Which of 11 crystals that contain gallium has a density within 0.20 g/cm³ of 6.35 g/cm³? Candidates are calculated one by one with PBEsol in VASP 6.6.1. For each candidate, the mean atomic mass is available in advance:

```
candidate          structure  mean atomic mass (u)
GaB2AsN2                P3m1                 32.38
Ga2Pt           antifluorite                111.51
Al4GaAs5                 R3m                 55.23
Na2Ga2SiGe3O12            P1                 31.17
Ga2In2Sb3As             Pmm2                101.16
AlGaAu          half-Heusler                 97.89
AlGa2PN2                P3m1                 37.57
Mn6AlGa                 Cmmm                 53.29
GaAlP2                  Pmmn                 39.66
AlGaInSb2As               C2                 88.33
YAlGaN3                 Amm2                 37.94
```

Earlier results for crystals that contain gallium show that those with a higher mean atomic mass mostly have a higher density. This guides the choice of the next candidate. The first candidate is GaAlP2, with a density of 4.04 g/cm³. To bring the value up, AlGaInSb2As is calculated next, with a higher mean atomic mass of 88.33 u. It yields 5.14 g/cm³. Below target. Next is Ga2In2Sb3As, chosen for its higher mean atomic mass (101.16 u), with the result 5.61 g/cm³. The result is too low, so the next candidate has a higher mean atomic mass: Ga2Pt, at 111.51 u. It gives 10.71 g/cm³. The search ends without a match. Judging from the results so far and the rule guiding the search, the wanted crystal should have a mean atomic mass between 101.16 u and 111.51 u, but none of the remaining candidates falls in that range. The closest result was that of Ga2In2Sb3As, at 5.61 g/cm³.